### Tuning the minimum direct gap of Mo4TeSe4S3 (Cm) by strain along [010] under uniaxial stress

The question here is which strain along [010] under uniaxial stress gives Mo4TeSe4S3 (Cm) a minimum direct gap of 1.026 eV, within 0.007 eV. We calculate the minimum direct gap with GFN1-xTB, using tblite 0.8.0. Before these calculations, we relax the crystal structures with r2SCAN+D3(BJ). For this question, the available settings are -1.6, -0.8, 0, +0.8 and +1.6 %, and we cannot compute any values in between.

The search starts at 0 %, where the result is 1.062 eV. We are above the target but cannot yet tell which way to go, so we run at +0.8 % as well. This gives 1.029 eV. This lies within the tolerance of the target, so the search ends after two runs.